Calculations with PBEsol in the unnamed plane-wave code were made, one candidate at a time, to find which of 15 tin-doped crystals reached a maximum gap near the Fermi level of 1.9 eV, within 0.1 eV.

The distance to the site's neighbours of each candidate was already known from earlier calculations and is listed below.

```
candidate   crystal structure                                                                defect  mean distance to neighbours (Å)
PbSb2S3O3                  Cm                                            Sn-doped, cell of 27 atoms                             2.09
AlGa3O6                    Cm                                            Sn-doped, cell of 30 atoms                             2.02
MgZn3O4                    Cm                                            Sn-doped, cell of 48 atoms                             2.18
K5CuSb2                  R-3m  Sn-doped, +1.2% biaxial strain in the (0001) plane, cell of 32 atoms                             2.49
Ga3InCu4O8               P2/m                                            Sn-doped, cell of 32 atoms                             2.12
AlAgS2                   P3m1                                            Sn-doped, cell of 36 atoms                             2.63
Al5Ga3AsP7                R3m                                            Sn-doped, cell of 48 atoms                             2.53
AlAgTe2                 I-42d                                            Sn-doped, cell of 32 atoms                             2.66
Sc5GaN6                  C2/m                                            Sn-doped, cell of 24 atoms                             2.22
LiSiBO4                   I-4                                            Sn-doped, cell of 35 atoms                             2.06
Ba3Nb2O8                 R-3m                                            Sn-doped, cell of 26 atoms                             1.95
LiTa2AgO6                  R3                                            Sn-doped, cell of 40 atoms                             2.06
PbSb2O6                 P-31m                                            Sn-doped, cell of 54 atoms                             2.07
MgZnO2                     Cm                                            Sn-doped, cell of 24 atoms                             2.23
SrSiO3       cubic perovskite                                            Sn-doped, cell of 40 atoms                             2.00
```

Earlier results for tin-doped crystals showed that those with a larger distance to the site's neighbours mostly had a smaller maximum gap near the Fermi level, and this guided the choice of candidates.

1. Starting with Sn-doped Ga3InCu4O8, the maximum gap near the Fermi level was found to be 0.3 eV.
2. This was too low, so a crystal with a smaller distance to the site's neighbours was tried next: Sn-doped Ba3Nb2O8, with a distance to the site's neighbours of 1.95 Å. It gave 3.7 eV.
3. As the result lay above the target, Sn-doped PbSb2S3O3 was taken next for its larger distance to the site's neighbours of 2.09 Å, and it gave 1.3 eV.
4. Since the result was too low, the next candidate was chosen with a smaller distance to the site's neighbours. This was Sn-doped SrSiO3 (2.00 Å), which gave 2.5 eV.
5. To bring the value down, the search moved to a larger distance to the site's neighbours: Sn-doped PbSb2O6, with 2.07 Å, gave 1.9 eV.

With this result the crystal being looked for had been found, after five runs.